### Finding a crystal with a chosen band gap among crystals of space group Imm2

We calculate the band gap of 14 crystals of space group Imm2 one by one with HSE06 in VASP until one reaches 0.519 eV within 0.100 eV. The crystal structures come from an earlier relaxation with r2SCAN.

For all candidates, the mean atomic mass is known in advance, as the following table shows.

| candidate | mean atomic mass (u) |
|---|---|
| Cd2HgTe3 | 135 |
| Ca3MgSe4 | 58 |
| Zn7SeS6 | 52 |
| Lu4Cu4Se7S | 96 |
| CdHg4S5 | 108 |
| K2TaNbO6 | 45 |
| Ga2InSbP2 | 73 |
| Zn2Hg3Te5 | 137 |
| Mg2Zn2SiSnO8 | 32 |
| BaSrTi2O6 | 42 |
| GaInTeS2 | 75 |
| In3SbAs2 | 103 |
| AlGa6Sb7 | 93 |
| Al3SbAsP | 51 |

For crystals of space group Imm2, earlier results link a higher mean atomic mass to a mostly smaller band gap, and the search relies on this link.

1. The search starts at Mg2Zn2SiSnO8, whose band gap is 3.799 eV.
2. We continue with Cd2HgTe3, whose mean atomic mass is higher at 135 u, because the last result is too high. This yields 0.943 eV.
3. Since the result is too high, the next candidate has a higher mean atomic mass. We choose Zn2Hg3Te5 (137 u) and obtain 0.566 eV.

The value lies within the tolerance, so this is the crystal in question and no further candidates need checking.